## Searching crystals that contain aluminium for a target band gap

We search 10 crystals that contain aluminium for a band gap of 1.5 eV, with a tolerance of 0.1 eV, calculating one candidate at a time with PBEsol+D3(BJ) in GPAW. The geometries come from an earlier relaxation with PBE. Each candidate is listed below together with its mean atomic mass, which is known in advance.

```
candidate      structure  mean atomic mass (u)
Al7InN8               Pm                  26.0
AlGa5P6               Cm                  46.8
AlIn2As2P             Cm                  72.9
AlGa2BN4              Pm                  29.2
AlGa2InS6             Cm                  47.4
AlGa2AsPN         C222_1                  47.7
AlGaIn2Sb2As2         Pm                  90.0
GaAl3N4            P-43m                  25.8
AlGaO3               R3c                  28.9
Al2Ga4As3P2N          C2                  52.8
```

In earlier results for crystals that contain aluminium, crystals with a higher mean atomic mass have usually had a smaller band gap. The search makes use of this trend. The search begins with AlGa2InS6, for which the result is 0.9 eV. This is too low, so the next candidate should have a lower mean atomic mass: AlGa2BN4, with 29.2 u. It gives 2.8 eV. The last two results, joined by a straight line, point to a mean atomic mass near 41.7 u. We therefore try AlGa5P6 (46.8 u), the nearest remaining candidate, and obtain 1.5 eV. This is the crystal we were looking for, so the search stops here.